## Which of the crystals that contain cadmium meets the minimum direct gap requirement

We search 10 crystals that contain cadmium for a minimum direct gap of 1.493 eV within 0.060 eV, running PBE in SIESTA 5.4.2 on one candidate after another. The structures are relaxed with PBEsol first and then used as they are.

The following table gives the mean atomic mass of every candidate.

```
candidate          mean atomic mass (u)
ZnCdSiGeO6 (R3)                   37.45
Be3CdSe2S2 (R3m)                  45.19
Cd4HgSe5 (P3m1)                  104.51
ZnCdSeS (P3m1)                    72.21
BaCdPF (P4/nmm)                   74.93
MgCdSn2O6 (R3)                    47.01
MgZn2CdS4 (P3m1)                  49.46
Na2CdSnS4 (I-42m)                 50.67
Zn4CdS5 (R3m)                     53.42
BaCdAsF (P4/nmm)                  85.92
```

Earlier results show a trend within crystals that contain cadmium. A higher mean atomic mass mostly comes with a smaller minimum direct gap, which points to the next candidate. Starting with ZnCdSiGeO6, we obtain 2.537 eV. Above target. Next comes ZnCdSeS, with a higher mean atomic mass (72.21 u), and the result is 0.765 eV. A straight line through the last two results puts the target at a mean atomic mass of about 57.93 u. The closest remaining candidate is Zn4CdS5, at 53.42 u, and it gives 1.858 eV. The search ends without a match. The results so far and the search rule put the wanted crystal at a mean atomic mass between 53.42 u and 72.21 u, but no untried candidate falls in that range. The closest result belongs to Zn4CdS5, at 1.858 eV.